## Tuning the volume per atom of KTaO3 (cubic perovskite) through the pressure

The question was at which pressure the volume per atom of KTaO3 (cubic perovskite) reached 12.355 Å³, within 0.050 Å³. We answered it with LAK calculations in VASP 6.6.1. We could run the calculations at 0, 5, 10, 15 and 20 GPa and at no other settings.

At 0 GPa, the first run gave 12.924 Å³. The current value was too high. The next step followed from the fact that pressure lowers the volume per atom. We chose 5 GPa. It gave 12.631 Å³. From the last two runs, a straight line gave about 9.7 GPa. We took 10 GPa, the closest available. It gave 12.371 Å³. This was within the tolerance. The search stopped.